Searching among crystals that contain tantalum for a wanted transverse speed of sound

The task is to find, among 10 crystals that contain tantalum, a crystal with a transverse speed of sound of 2.11 km/s, give or take 0.08 km/s. Calculations with r2SCAN, carried out in the unnamed code, are made for one candidate after another.

Before the search begins, it helps to recall the volume per atom of each candidate, which earlier calculations have already provided. These values are given in the following table.

| candidate | volume per atom (Å³) |
|---|---|
| TaAlPt2 (P4/mmm) | 15.22 |
| TaAlNiRu (P4mm) | 13.94 |
| TaAg2Pt2 (Cm) | 16.22 |
| TaNb2C3 (P-3m1) | 11.21 |
| Ta2V2Si4As3P (I4mm) | 14.94 |
| HfTa3C4 (I4/mmm) | 11.39 |
| TaVN (P3m1) | 11.97 |
| TaNbC2 (P-4m2) | 14.02 |
| Ta2NbSiC4 (P3m1) | 13.13 |
| TaNbSi (P3m1) | 17.63 |

Earlier results for crystals that contain tantalum show that those with a larger volume per atom mostly have a lower transverse speed of sound. This trend guides the choice of which candidate to try next. The search begins with TaVN, which yields 3.41 km/s. Since the value lies above the target, we turn to a crystal with a larger volume per atom, namely Ta2V2Si4As3P with 14.94 Å³, and obtain 3.76 km/s. The calculation for Ta2V2Si4As3P goes against the rule of thumb, since the result moved away from the target. Other factors besides the volume per atom matter, but we continue the search. Being above the target, the result points toward a larger volume per atom, so we calculate TaNbSi (17.63 Å³) and find 2.07 km/s. This crystal is therefore the one the search was looking for.